### A wanted transverse speed of sound within a set of crystals that contain copper

The task is to find, among 14 crystals that contain copper, one whose transverse speed of sound is 3.5 km/s to within 0.1 km/s. Each candidate is calculated in turn with PET-OMat-S in UPET 0.3.1.

We do know one thing in advance: the mean atomic mass of each candidate, listed below.

| candidate | mean atomic mass (u) |
|---|---|
| Al4NiCuIr2 (Cmmm) | 77 |
| AlCu (NiAs type) | 45 |
| ZnCuS4 (P2_1/c) | 43 |
| CuAgPt (half-Heusler) | 122 |
| Cu2AgSn (Amm2) | 88 |
| BeCu2GeTeSe3 (P1) | 72 |
| MgCuSn (half-Heusler) | 69 |
| Mn3CuAg2 (P3m1) | 74 |
| Co4NiCu5 (Cm) | 61 |
| Nb3AlCu2 (P4/mmm) | 72 |
| MnCu3 (P4/mmm) | 61 |
| TaAlCu2 (P4mm) | 84 |
| VCuGe2O6 (R3) | 36 |
| MnInNiCu (P4/mmm) | 73 |

Earlier results for crystals that contain copper suggest a trend: a higher mean atomic mass usually comes with a lower transverse speed of sound. The choice of candidates follows this trend. We start with MnCu3. Its transverse speed of sound is 2.3 km/s. Too low. We therefore choose VCuGe2O6, with a lower mean atomic mass of 36 u, and obtain 3.5 km/s. This result agrees with 3.5 km/s within the tolerance, and the search ends with this crystal after two runs.